AlCo3 (P-3m1), density. Want 7.267 g/cm³, within 0.006 g/cm³. Will scan strain along [11-20] under uniaxial stress. MACE-MPA-0 calculations in MACE. We can compute at -3, -2, -1 and 0 % and at no other settings.

Initial setting 0 %. Got 7.253 g/cm³. The result is too low. From physics, stretching a crystal usually lowers its density. So the search goes to -1 %. It gives 7.285 g/cm³. Target 7.267 g/cm³ sits between -1 % and 0 %. No available setting in between. Neither result is within the tolerance. Closest: 0 %, 7.253 g/cm³. Straight-line estimate for the target: about -0.4 %.